Finding the share of Si replaced by Sn at which SiGe (zinc blende) has the mean nearest-neighbour distance we want

Take SiGe (zinc blende). We change its share of Si replaced by Sn until the mean nearest-neighbour distance is 2.423 Å, within 0.010 Å. The calculations are PBE, done in VASP. Nothing between the listed points is computed. The available settings are 0, 25, 50, 75 and 100 %.

Start with 25 %. The value comes out at 2.471 Å.

The value is above the target. We do not yet know the direction, so the next run is at 50 %. That gives 2.514 Å.

The value moved away from the target. We switch direction and run at 0 %. That gives 2.423 Å.

That is close enough to the target. The search took three runs.

The table below lists every run described so far. They appear in the order in which they were done.

| share replaced (%) | mean nearest-neighbour distance (Å) |
|---|---|
| 25 | 2.471 |
| 50 | 2.514 |
| 0 | 2.423 |